This search covers 13 crystals of four elements and looks for a density of states near the Fermi level of 0.179 states/eV per atom within 0.030 states/eV per atom, using PBEsol as implemented in the unnamed code for one candidate after another.

Earlier calculations give the mean nearest-neighbour distance for each candidate, as listed below.

```
candidate   structure  mean nearest-neighbour distance (Å)
Fe2Ni4PdIr       Pmmm                               2.4878
AlInIr4B4        C2/m                               2.2431
NbAlWC         P6_3mc                               2.2890
MnFeNiPt          R3m                               2.5095
Nb2MoCN2       I4/mmm                               2.1514
Y2AlFe2Sb        Amm2                               2.6488
Sr2HfRuO6      P4/mmm                               2.1455
SrLaZr2O6       I-42m                               2.1884
Ba2TiFeO6      P4/mmm                               2.1021
TaCuRhRu         P4mm                               2.6114
K2TaBiO6       P4/mmm                               2.1766
TiNiWMo         F-43m                               2.6458
HfTi3Si3Ge         Pm                               2.5015
```

For crystals of four elements, earlier results show a density of states near the Fermi level that is mostly higher where the mean nearest-neighbour distance is larger. We let this guide which candidate to try.

First up is Y2AlFe2Sb, with a result of 1.015 states/eV per atom.

Too high. The next candidate is K2TaBiO6, with a smaller mean nearest-neighbour distance of 2.1766 Å, and it gives 0.246 states/eV per atom.

A linear estimate from the last two results points to a mean nearest-neighbour distance of about 2.1355 Å. The closest remaining candidate is Sr2HfRuO6, at 2.1455 Å. It gives 0.447 states/eV per atom.

This goes against our rule of thumb: Sr2HfRuO6 took us away from the target. So the mean nearest-neighbour distance is only a rough guide, and the search goes on. To bring the value down we choose a smaller mean nearest-neighbour distance: Ba2TiFeO6 has 2.1021 Å and gives 0.170 states/eV per atom.

The result lies within the tolerance, so this crystal is the one we wanted.